### Selecting one of the crystals of two elements by its density

I looked for a crystal among 11 crystals of two elements with a density of 5.41 g/cm³, within 0.30 g/cm³, calculating the density for one candidate at a time with PBEsol+D3 in GPAW. Each candidate's mean atomic mass is known in advance, as shown in the table below.

| candidate | mean atomic mass (u) |
|---|---|
| Ti2O (CdI2 type) | 37.24 |
| CdS (wurtzite) | 72.23 |
| MoS2 (P-3m1) | 53.36 |
| MgBr2 (CdI2 type) | 61.37 |
| CuO (Cccm) | 39.77 |
| TaS2 (P6_3/mmc) | 81.69 |
| Ag3Au (Cu3Au type) | 130.15 |
| Ti3Sn (Cu3Au type) | 65.58 |
| TiW (Cmmm) | 115.85 |
| SnO (P4/nmm) | 67.35 |
| ZnS (zinc blende) | 48.72 |

I picked the next candidate using a trend seen in earlier results for crystals of two elements, where those with a higher mean atomic mass mostly also have a higher density.

1. The first candidate is SnO, whose density comes out as 6.79 g/cm³.
2. Since the result exceeds the target, the next candidate has a lower mean atomic mass. I took ZnS (48.72 u) and obtained 4.32 g/cm³.
3. The last two results, joined by a straight line, point to a mean atomic mass of about 56.94 u. Among those left, MoS2 is closest, at 53.36 u. It yields 5.49 g/cm³.

This crystal is therefore the one I was looking for.